Among 12 crystals of four elements, we look for one whose volume per atom is 10.545 Å³, give or take 0.500 Å³, using WC in SIESTA 5.4.2 to calculate one candidate after another. What is known in advance is the mean atomic mass of each candidate, given in the following table.

```
candidate,structure,mean atomic mass (u)
Al3FeNi3Ag,P4mm,52.6
PbSbAsO6,P312,55.5
MnFeCo3Ni3,R-3m,58.0
Cd2CoNiSb8,P-1,109.7
ScZnAlO4,R3m,28.8
NaLaPb2O6,I-42m,67.2
ZrTiPb2O6,I4mm,64.9
Ba2HfTiO6,P4/mmm,59.7
Ba4TiSnO8,C2/m,60.3
Y6ZnSiN8,Pm,46.2
Lu2AlGaO6,Cm,54.3
CsKICl,P4/mmm,83.6
```

Within crystals of four elements, earlier results link a higher mean atomic mass to a larger volume per atom in most cases. That link steers the choice. The first candidate is NaLaPb2O6, with a volume per atom of 14.826 Å³. The result is too high. Aiming lower, we pick a candidate with a lower mean atomic mass, namely MnFeCo3Ni3 with 58.0 u, and obtain 10.659 Å³. This is the crystal the search was looking for, found after two runs.